This search looked among 13 films with (11-20) faces for one with a work function of 4.26 eV, within 0.03 eV, calculating one candidate after another with WC in SIESTA 5.4.2.

Each candidate's mean nearest-neighbour distance, known from previous calculations, is shown in the table below.

| candidate | crystal structure | film | mean nearest-neighbour distance (Å) |
|---|---|---|---|
| Si2GeC(11-20) | P3m1 | 8.5 Å | 2.02 |
| Sn2SbCl(11-20) | R-3m | 6.7 Å | 2.95 |
| MgZn2N2(11-20) | P-3m1 | 5.0 Å | 2.05 |
| NiAuPdSn(11-20) | P3m1 | 4.0 Å | 2.51 |
| Si3C(11-20) | R3m | 9.9 Å | 2.02 |
| CuBi(11-20) | NiAs type | 6.6 Å | 2.67 |
| Bi(11-20) | R-3m | 13.7 Å | 3.05 |
| LuScBiSb(11-20) | R3m | 6.4 Å | 2.91 |
| MgGeSb2(11-20) | P3m1 | 6.6 Å | 2.68 |
| ZnSnTeC(11-20) | R3m | 5.7 Å | 2.11 |
| Al2NiAg(11-20) | R-3m | 7.0 Å | 2.50 |
| BaAgAs(11-20) | P6_3/mmc | 6.8 Å | 2.81 |
| NiRu(11-20) | R-3m | 7.9 Å | 2.47 |

The choice was guided by earlier results for films with (11-20) faces, in which a larger mean nearest-neighbour distance mostly went with a smaller work function.

First, LuScBiSb(11-20) was calculated: 3.88 eV. This was too low, so a crystal with a smaller mean nearest-neighbour distance came next: Al2NiAg(11-20), whose mean nearest-neighbour distance was 2.50 Å. It gave 4.26 eV. This crystal met the target within the tolerance, so the search ended here.